Setting the ionisation energy of MoSe2 (single layer) by adjusting the share of Se replaced by S

The aim of this search is to find the share of Se replaced by S at which the ionisation energy of MoSe2 (single layer) reaches 6.10 eV, within 0.03 eV. The question is answered with HSE06 calculations in VASP 6.6.1. All structures entering these calculations had previously been relaxed with PBE. It should be kept in mind that the runs are restricted to the settings 0, 33.3, 66.7 and 100 %.

The search begins at 100 %, where the result is 6.36 eV.

The search began at one of the two extreme settings, and the value obtained there was too high. This leaves only the settings on a single side as options, and 66.7 % was run next. It gave 6.09 eV.

This result lies close enough to the target, so no further runs are needed.